Using UPET with PET-OMat-S, we calculate the elastic constant C11 of 9 crystals of space group I4/mmm, one at a time, looking for a value of 80.72 GPa within 20.00 GPa. Earlier calculations give the volume per atom of each candidate, as listed in the table below.

| candidate | volume per atom (Å³) |
|---|---|
| Hf2TiMoN4 | 10.8 |
| Zr4As4C | 26.5 |
| Fe4Ni3Pt | 12.0 |
| Fe3Co2 | 11.5 |
| Mg3H2Cl4 | 22.4 |
| Co2Ni | 10.8 |
| Cu2Ir | 12.9 |
| Ta2WC3 | 11.0 |
| CoCu2 | 11.5 |

Earlier results for crystals of space group I4/mmm show that those with a larger volume per atom mostly have a lower elastic constant C11, and we use this to guide the choice. First, Co2Ni is calculated, giving an elastic constant C11 of 336.62 GPa. Since the value is too high, we try Mg3H2Cl4, whose volume per atom is larger at 22.4 Å³. The result is 49.75 GPa. The result is below the target, so we move to a crystal with a smaller volume per atom. We choose Fe4Ni3Pt (12.0 Å³), which gives 325.77 GPa. The result is above the target, so we move to a crystal with a larger volume per atom. We choose Cu2Ir (12.9 Å³), which gives 287.90 GPa. After four runs, the search stops without a match. Judging by the results so far and the rule that guided the search, the crystal we want should have a volume per atom between 12.9 Å³ and 22.4 Å³, but none of the untried candidates falls in that range. The closest result was that of Mg3H2Cl4, at 49.75 GPa.